At which share of In replaced by Ga does the lattice parameter c of AlIn2Sb2As (F222) come to 23.42 Å, within 0.07 Å? Calculations with MACE-MPA-0, run in MACE 0.3.16, are used to find out. The settings open to calculation are limited to 0, 25, 50, 75 and 100 %.

The search begins at 75 %, which gives 23.24 Å. The result falls short of the target, and a second point is needed to see which way to go. At 50 % the value is 23.59 Å. Neither 50 % nor 75 % gives a result within the tolerance, although the target, 23.42 Å, lies between them. The closer of the pair is 50 %, at 23.59 Å. Interpolating linearly between them gives an estimate of about 62 %.